## Finding the biaxial strain in the (0001) plane that gives MgZn2S3 (P3m1) a target band gap

The task was to determine at which biaxial strain in the (0001) plane MgZn2S3 (P3m1) has a band gap of 2.27 eV to within 0.03 eV. I answered it with PBEsol runs in FLEUR. The geometries come from a prior relaxation with LDA. The available settings are limited to 0, +1, +2 and +3 %, and I have no runs at any other value.

I started at 0 % and obtained 2.41 eV. I started at the end of the available range and got a value that was too high. That leaves only the settings on one side, and I continued with +1 %, which gave 2.35 eV. The linear estimate from the two latest runs is +2.3 %. Taking the nearest setting, +2 %, I obtained 2.22 eV. This search stops without a setting that meets the tolerance. The target of 2.27 eV falls between the results of the adjacent settings +1 % and +2 %, and neither is close enough. The best available is +2 %, which gave 2.22 eV. A linear estimate between them places the target at about +1.6 %.